**A prescribed density for Zr3HfO8 (R-3m) and the pressure required to reach it**

The pressure at which the density of Zr3HfO8 (R-3m) attains 7.43 g/cm³, to within 0.01 g/cm³, is to be determined. For this purpose, calculations are carried out with MACE-MPA-0+D3(BJ) using MACE. The settings open to calculation are restricted to 0, 2.5, 5 and 7.5 GPa.

A first calculation is made at 2.5 GPa, giving 7.29 g/cm³.
The value obtained so far is too low. Since pressure raises the density, the next run is made at 7.5 GPa, which gives 7.43 g/cm³.
This value lies within the tolerance of the target, so the search is concluded after two runs.